## Screening films with (10-10) faces by surface energy

Among 13 films with (10-10) faces, you look for a surface energy of 3.998 J/m², with a tolerance of 0.100 J/m². The calculations run one by one in UPET 0.3.1 with PET-MAD-S 1.6.

Previous calculations supply the mean nearest-neighbour distance of all candidates, listed below.

| candidate | crystal structure | film | mean nearest-neighbour distance (Å) |
|---|---|---|---|
| Hf2TiC3(10-10) | P-3m1 | 11.2 Å | 2.15 |
| CdSe(10-10) | wurtzite | 7.5 Å | 2.58 |
| CuPt(10-10) | R-3m | 5.5 Å | 2.55 |
| PdSb(10-10) | NiAs type | 10.6 Å | 2.70 |
| LiMg2(10-10) | R32 | 7.9 Å | 3.04 |
| HfTa2C3(10-10) | P-3m1 | 5.5 Å | 2.02 |
| Mg5Au(10-10) | R32 | 7.7 Å | 2.78 |
| PdTe(10-10) | NiAs type | 3.6 Å | 2.72 |
| PdTe2(10-10) | CdI2 type | 10.6 Å | 2.68 |
| Ba4CdHgSn2(10-10) | R-3m | 6.9 Å | 3.39 |
| TaVC2(10-10) | R-3m | 4.4 Å | 2.00 |
| Mg2Pb(10-10) | CdI2 type | 8.8 Å | 3.04 |
| TiNbAl2Ru4(10-10) | R-3m | 5.0 Å | 2.49 |

Earlier results for films with (10-10) faces show that a larger mean nearest-neighbour distance mostly goes with a lower surface energy. We use this to choose the next candidate.

First you compute TiNbAl2Ru4(10-10) and get 3.060 J/m². Since the value falls short of the target, Hf2TiC3(10-10) comes next, with a smaller mean nearest-neighbour distance of 2.15 Å. It gives 4.064 J/m². The value is close enough to 3.998 J/m², so this crystal is the answer.